The search covers 10 crystals that contain beryllium, with the goal of a volume per atom of 17.63 Å³ to within 0.70 Å³. Candidates are calculated one by one with PBE as implemented in the unnamed code.

The following table gives the known mean atomic mass of every candidate.

| candidate | structure | mean atomic mass (u) |
|---|---|---|
| Be3Te4 | R3m | 76.8 |
| BeCdF4 | I4/mmm | 32.9 |
| LuBeSi4 | P4/mmm | 49.4 |
| BeB3P2 | R-3m | 17.2 |
| BeSi | P4/mmm | 18.5 |
| ZnBe5Se6 | P3m1 | 48.7 |
| Be3Te4 | P-4m2 | 76.8 |
| MgZnBeCdTe4 | P1 | 90.2 |
| LuBeSi4 | F-43m | 49.4 |
| Be3OsC2 | P6/mmm | 40.2 |

The choice is guided by earlier results for crystals that contain beryllium, in which a higher mean atomic mass was mostly accompanied by a larger volume per atom.

Starting with BeB3P2, the search obtains a volume per atom of 13.38 Å³.

Because the last result is too low, the search moves to a crystal with a higher mean atomic mass, namely Be3OsC2 (40.2 u). The result is 15.72 Å³.

This is too low, so the next candidate should have a higher mean atomic mass: ZnBe5Se6, with 48.7 u. It gives 18.34 Å³.

The search ended without a match. Judging from the results so far and the rule that guided the search, the sought crystal should have a mean atomic mass between 40.2 u and 48.7 u, but none of the untried candidates falls in that range. The closest result, 18.34 Å³, belonged to ZnBe5Se6.